The search here runs through 10 crystals of two elements, looking for a maximum zone-centre phonon frequency without LO shift of 502.81 cm⁻¹ within 1.00 cm⁻¹. Each candidate is calculated in turn with Tersoff, using LAMMPS. Earlier calculations already give the volume per atom of each candidate, as the table shows.

| candidate | structure | volume per atom (Å³) |
|---|---|---|
| Si5Ge | I-4m2 | 20.4 |
| SiGe3 | P-4m2 | 21.9 |
| Si5Ge | P-3m1 | 20.4 |
| Si3Ge | Pmc2_1 | 20.6 |
| SiGe | Pmm2 | 21.3 |
| Si9Ge | R3m | 20.3 |
| Si9Ge5 | Cm | 20.9 |
| Si7Ge | Pm | 20.3 |
| ZnO | wurtzite | 11.8 |
| Si11Ge3 | R3m | 20.6 |

For crystals of two elements, earlier calculations suggest that the maximum zone-centre phonon frequency without LO shift is mostly lower when the volume per atom is larger. The choice of candidates follows that trend. First up is Si5Ge (P-3m1), with a result of 528.42 cm⁻¹. Since the value is above the target, SiGe3 follows, its volume per atom of 21.9 Å³ being larger. It returns 434.23 cm⁻¹. A straight line through the last two results puts the target at a volume per atom of about 20.8 Å³. Of the candidates left, Si9Ge5 comes nearest (20.9 Å³), and it gives 523.13 cm⁻¹. The last two points suggest, along a straight line, a volume per atom near 21.1 Å³. Among those left, SiGe is closest at 21.3 Å³, and its result is 503.24 cm⁻¹. This crystal fits, and the search ends here.